At which biaxial strain in the (001) plane does the mean nearest-neighbour distance of CdS (zinc blende) reach 2.553 Å? A deviation of 0.001 Å is allowed. The runs use PBE in VASP. The settings at which a calculation may be performed are restricted to -3.6, -2.4, -1.2 and 0 %.

The first run is at -2.4 %. It gives 2.558 Å. So far the result was too high. It is known that stretching a crystal usually moves its atoms apart. That pointed to -3.6 % as the next setting. The run gave 2.553 Å. This meets the target. The setting is -3.6 %, and the value is 2.553 Å.